The mean nearest-neighbour distance of ScN (rock salt) is to be brought to 2.21 Å, within 0.01 Å, by choosing the biaxial strain in the (001) plane. Calculations use PW91 in Quantum ESPRESSO. Only the settings 0, +1.2, +2.4 and +3.6 % are available for calculation.

The search starts at 0 %, which gives 2.25 Å. A value that is too high at the end of the range leaves only one direction open. This was the case for the first run. The next run used +1.2 %. The calculation gave 2.24 Å. The last step moved toward the target without reaching it. Going further, the run at +2.4 % gives 2.23 Å. The last step went the right way but not far enough. The next run, further on at +3.6 %, gives 2.21 Å. This is within the tolerance. The search is complete.